## Finding the right share of Sc replaced by Al for the volume per atom of YSc4N5 (Immm)

The goal is to find the share of Sc replaced by Al at which the volume per atom of YSc4N5 (Immm) comes to 11.9 Å³, give or take 0.1 Å³. The tool for this is SevenNet-l3i5+D3(BJ), run in SevenNet 0.13.0. Runs were possible at a fixed set of values, namely 0, 25, 50, 75 and 100 %.

A first run at 75 % returns 10.3 Å³. Too low, then. One point alone does not reveal the direction, so the next run is at 50 %. It returns 11.0 Å³.

Following a straight line through the last two points leads to about 18 %. The nearest setting on offer is 25 %, and it yields 11.4 Å³. Right direction, not far enough. The search continues at 0 %, which yields 11.9 Å³. That counts as a match for 11.9 Å³. The search stops after four runs.